Search over 10 crystals that contain nitrogen. Target static permittivity: 36.28 within 1.00. Each candidate is a separate PBEsol calculation in the unnamed plane-wave code. The following table gives the band gap of each candidate. All values come from earlier calculations.

```
candidate	band gap (eV)
AlN (wurtzite)	4.09
Sc2AlInN4 (R-3m)	1.32
Sc4InN5 (R-3m)	0.40
Ti3GeN4O2 (P1)	2.25
Sc6AsN5 (P31m)	1.74
Al2GaInN4 (P-42m)	1.88
YAl2GaN4 (Pm)	2.06
Mg4SiGeSn2N8 (P1)	2.04
ZrSi4GeN8 (Pm)	2.52
Al2GaInN4 (Pmm2)	1.73
```

For crystals that contain nitrogen, earlier results link band gap and static permittivity. A larger band gap mostly means a lower static permittivity. The next candidate is chosen on that basis.

First: AlN. Result: 8.72. That is too low. Next comes a crystal with a smaller band gap: Ti3GeN4O2, at 2.25 eV. It gives 10.82. The value is too low, so the search moves to a smaller band gap. Sc4InN5 has 0.40 eV, and its result is 49.23. Drawing a straight line through the last two results gives a band gap of about 1.02 eV. Sc2AlInN4, at 1.32 eV, is the nearest candidate left. Its result is 36.53. This is the crystal the search was for. The search ends.